This section records a search for the strain along [110] under uniaxial stress that brings the volume per atom of WO3 (P4/ncc) to 13.07 Å³, with a tolerance of 0.05 Å³. All runs use PBEsol in the unnamed code. Calculations are available only at the following settings: -3, -1.5, 0, +1.5 and +3 %.

Starting at 0 %, the result is 13.55 Å³.

As the result to date is too high, and because stretching a crystal usually gives it more volume, the search moves to -3 %. This gives 13.05 Å³.

As this falls within the tolerance, the search is complete.